Calculations with PET-OMat-S in UPET 0.3.1 are used to identify, among 9 lead-doped crystals, a crystal with a substitution energy of 0.9 eV, within 0.2 eV. Candidates are taken one at a time. The table below lists the distance to the site's neighbours of each candidate as obtained in earlier calculations.

```
candidate	crystal structure	defect	mean distance to neighbours (Å)
Al2Ga3InN6	P-4m2	Pb-doped, cell of 48 atoms	2.192
Sr2TaAlO6	C2/m	Pb-doped, cell of 40 atoms	2.131
SmCu4Ag	F-43m	Pb-doped, cell of 24 atoms	3.085
Bi3SbTe6	–	Pb-doped, sheet, cell of 20 atoms	3.238
LuAl3	P6_3/mmc	Pb-doped, cell of 24 atoms	3.072
InP	I-4m2	Pb-doped, −0.5% biaxial strain in the (001) plane, cell of 32 atoms	2.664
LiZnP	half-Heusler	Pb-doped, cell of 48 atoms	2.738
Al	P6_3/mmc	Pb-doped, cell of 36 atoms	2.987
AlIn2SbP2	I-4m2	Pb-doped, cell of 30 atoms	2.816
```

Previous results for lead-doped crystals show distance to the site's neighbours and substitution energy varying in opposite directions in most cases, those with a larger distance to the site's neighbours having a lower substitution energy. This was used to direct the search.

1. Pb-doped Bi3SbTe6 is calculated first and gives 0.0 eV.
2. The value falls short of the target. The next candidate therefore has a smaller distance to the site's neighbours: Pb-doped LuAl3, at 3.072 Å, which gives 1.1 eV.

This crystal is therefore the one sought.